## Search among crystals of space group Cm for a specified volume per atom

Among 12 crystals of space group Cm, the one with a volume per atom of 11.68 Å³, within 0.80 Å³, was sought. The volume per atom was calculated for one candidate at a time at the WC level with SIESTA. The candidates are listed below together with their known mean atomic mass.

```
candidate      mean atomic mass (u)
AlGa2As3                         65
Al5SbAs3P                        51
MgZnO2                           30
GaIn5Sb2As3P                     95
Al2Ga3InN6                       38
Mg7Te5SeS                        66
AlGa3Bi3P                       112
CrW2MoC4                         70
Ga6SbAs5                         76
Al2Ga3InAs4N2                    59
Sr3La4                          117
Nb2O5                            38
```

Earlier results for crystals of space group Cm show that those with a higher mean atomic mass mostly have a larger volume per atom. This trend was used to guide the choice of candidates.

The first candidate was Mg7Te5SeS, for which a volume per atom of 30.79 Å³ was obtained.

The result lay above the target. Accordingly, a candidate with a lower mean atomic mass was selected, namely MgZnO2 (30 u), which gave 11.98 Å³.

Since this result lies within the tolerance, the search was concluded with this crystal.